We sought which of 12 indium-doped crystals has a change in volume per atom of 2.01 %, within 0.10 %, calculating the change in volume per atom one candidate at a time with r2SCAN in VASP.

Earlier calculations provide the distance to the site's neighbours for every candidate, as summarized below.

| candidate | crystal structure | defect | mean distance to neighbours (Å) |
|---|---|---|---|
| NiSi2 | fluorite | In-doped, cell of 24 atoms | 2.4621 |
| Ga2HgS4 | I-4 | In-doped, cell of 35 atoms | 2.5565 |
| Al2Ga4As3N3 | P3m1 | In-doped, cell of 36 atoms | 2.2896 |
| Cd6SeS5 | Cm | In-doped, cell of 36 atoms | 2.6027 |
| CsCdBr3 | P6_3/mmc | In-doped, cell of 30 atoms | 2.8971 |
| TiCd2SnO6 | R3 | In-doped, cell of 40 atoms | 2.2289 |
| CoCO3 | R-3c | In-doped, cell of 40 atoms | 2.1591 |
| Si5GeSnC5 | R3 | In-doped, cell of 24 atoms | 2.1601 |
| NbSnS2 | P6_3/mmc | In-doped, cell of 32 atoms | 2.8238 |
| CdSe | rock salt | In-doped, cell of 54 atoms | 2.7968 |
| AlBiO3 | R3c | In-doped, cell of 40 atoms | 2.1138 |
| ZnHgTeS | R3m | In-doped, cell of 28 atoms | 2.6073 |

The choice among the candidates is guided by earlier results for indium-doped crystals, in which a larger distance to the site's neighbours mostly came with a smaller change in volume per atom.

We began with In-doped Cd6SeS5, whose change in volume per atom comes out as 0.98 %. Since the result falls short of the target, we moved to a smaller distance to the site's neighbours and calculated In-doped NiSi2 (2.4621 Å), obtaining 2.64 %. A linear estimate from the last two results places the target near a distance to the site's neighbours of 2.5155 Å. The closest remaining candidate is In-doped Ga2HgS4, with 2.5565 Å. It gives 1.49 %. The search therefore concludes without finding a suitable crystal. According to the guiding rule and the values obtained so far, the distance to the site's neighbours of the wanted crystal should lie between 2.4621 Å and 2.5565 Å, but every untried candidate lies outside this window. The nearest value, 1.49 %, was found for In-doped Ga2HgS4.